# The search for a specified effective electron mass among crystals that contain gallium

The task is to find, among 12 crystals that contain gallium, a crystal whose effective electron mass is 0.05 mₑ, with a tolerance of 0.01 mₑ. Each candidate is calculated in turn using PBEsol in VASP.

For each candidate, the band gap is already known from previous calculations. These values are collected below.

```json
[
  {"candidate": "GaInP2N4O2", "structure": "P1", "band gap (eV)": 3.03},
  {"candidate": "LaYGa2O6", "structure": "R32", "band gap (eV)": 3.84},
  {"candidate": "YAl2GaN4", "structure": "P2/m", "band gap (eV)": 0.76},
  {"candidate": "YGaN2", "structure": "Cm", "band gap (eV)": 1.37},
  {"candidate": "CaLi3GaTe4", "structure": "P-43m", "band gap (eV)": 0.62},
  {"candidate": "KGaSnO4", "structure": "P6_3", "band gap (eV)": 2.28},
  {"candidate": "ScGa3Cu4O8", "structure": "P-3m1", "band gap (eV)": 0.96},
  {"candidate": "Sc2GaIn3Cu6O12", "structure": "P-31m", "band gap (eV)": 0.68},
  {"candidate": "Al5Ga2In3As10", "structure": "Pm", "band gap (eV)": 0.54},
  {"candidate": "ScGaInBN4", "structure": "P2/m", "band gap (eV)": 1.34},
  {"candidate": "ScAlGa4In2Se12", "structure": "P1", "band gap (eV)": 0.61},
  {"candidate": "Y3AlGa4N8", "structure": "C222", "band gap (eV)": 1.77}
]
```

Since earlier results for crystals that contain gallium show the effective electron mass mostly to be larger when the band gap is larger, the candidates are chosen with this in mind. Starting with Sc2GaIn3Cu6O12, we obtain an effective electron mass of 0.50 mₑ. As the result lies above the target, the next choice is ScAlGa4In2Se12, with a smaller band gap of 0.61 eV. It gives 0.18 mₑ. Since the value exceeds the target, the next candidate should have a smaller band gap. This is Al5Ga2In3As10, at 0.54 eV, which yields 0.05 mₑ. This crystal is therefore the one we were looking for, and no further candidates need checking.